Shear modulus of crystals with the cubic perovskite structure: selection of a candidate

Among 10 crystals with the cubic perovskite structure, one with a shear modulus of 9.91 GPa within 1.00 GPa is sought. Each candidate is calculated separately using PET-OMat-S in UPET.

The following table gives the mean nearest-neighbour distance of every candidate. These values come from earlier calculations.

```
candidate  mean nearest-neighbour distance (Å)
RbCaF3                                    2.45
KMnF3                                     2.31
CsPbCl3                                   3.10
KVH3                                      2.12
KCaF3                                     2.43
SrZrO3                                    2.26
TlGeI3                                    3.21
SmAgO3                                    2.19
KZnF3                                     2.24
NdFeS3                                    2.46
```

Earlier results for crystals with the cubic perovskite structure show that those with a larger mean nearest-neighbour distance mostly have a lower shear modulus. This was used to guide the choice. KZnF3 is calculated first. Its shear modulus is 32.42 GPa. The value is above the target, and NdFeS3, with a larger mean nearest-neighbour distance of 2.46 Å, is tried next. It gives 20.53 GPa. Too high a value calls for a larger mean nearest-neighbour distance. The next candidate, CsPbCl3 with 3.10 Å, gives 9.38 GPa. The result matches the target of 9.91 GPa, so this is the crystal sought. The search took three runs.